Among 15 crystals of four elements, a crystal with a Young's modulus of 124.76 GPa, within 8.00 GPa, is sought. Calculations with MACE-MPA-0 in MACE are carried out for one candidate after another.

Listed below, for each candidate, is the volume per atom as obtained in earlier calculations.

```
candidate	structure	volume per atom (Å³)
Al6Ga2As7P	Cm	23.11
ScInCu2O4	C2/m	13.75
Ca2MgZn2O5	R3m	14.68
K2La2Si3O10	I4/mmm	11.95
ZrTiNb2O8	Pm	11.08
TaNbCo5Ru	Pmm2	12.65
La2AlGa3Ni2	Amm2	20.26
Li4In2CoAu	R3m	16.32
AlGa3P2N2	Pm	15.50
MgSi2SnO7	C2	11.63
La3Rh3SnSb2	Amm2	23.27
Mn6Zn2SeC	P4/mmm	14.34
Na8TiSn3O12	C2	12.34
Al4SiSnO10	Amm2	10.39
Fe4Co4CN	P4/mmm	10.44
```

A trend known from earlier results for crystals of four elements was used: a larger volume per atom mostly goes with a lower Young's modulus.

1. The first candidate is Al4SiSnO10, and its Young's modulus comes out as 237.69 GPa.
2. Since the value is too high, a candidate with a larger volume per atom is chosen. Li4In2CoAu (16.32 Å³) gives 66.72 GPa.
3. The straight line through the two latest results indicates a volume per atom of about 14.31 Å³. Among those left, Mn6Zn2SeC, at 14.34 Å³, is nearest. It yields 94.87 GPa.
4. A straight line through the last two results puts the target at a volume per atom of about 12.24 Å³. Of the remaining candidates, Na8TiSn3O12 comes closest with 12.34 Å³, and it gives 128.97 GPa.

The target of 124.76 GPa is matched within the tolerance by this crystal, and the search was closed after four runs.